Which of 10 crystals of space group P-6m2 has a density of 6.86 g/cm³, within 0.30 g/cm³? We calculate the density for one candidate at a time, with PBEsol in Quantum ESPRESSO 7.5. The mean atomic mass of every candidate is already known:

| candidate | mean atomic mass (u) |
|---|---|
| MgCuO2 | 29.96 |
| Re3Mo | 163.65 |
| In4SeSO4 | 63.43 |
| GaInBi2O6 | 69.85 |
| TiRu6Mo | 93.78 |
| Ta2CrCN2 | 75.65 |
| In3IBr2 | 105.19 |
| ZrHfWC | 116.39 |
| Ag3Sb | 111.34 |
| Zn2BrCl3 | 52.84 |

Earlier results show a rule for crystals of space group P-6m2: if the mean atomic mass is higher, the density is mostly higher too. The choice follows this rule.

1. First comes GaInBi2O6: 8.09 g/cm³.
2. That is too high, so the next crystal should have a lower mean atomic mass: In4SeSO4, with 63.43 u. It gives 6.96 g/cm³.

That is close enough to the target of 6.86 g/cm³, so this crystal is the answer.